We look for the biaxial strain in its plane that brings the ionisation energy of InTe (single layer) to 5.802 eV (tolerance 0.004 eV), using HSE06 in VASP 6.6.1. The crystal structures come from an earlier relaxation with PBE. Runs are possible only at 0, +0.5, +1 and +2 %.

The first run, at 0 %, gives 5.824 eV. The opening run takes an extreme setting. Its value comes out too high, so only the settings on one side stay in play. Next is +0.5 %, which gives 5.801 eV. The setting +0.5 % meets the target with 5.801 eV. The runs, interpolated, place exactly 5.802 eV at roughly +0.478 %.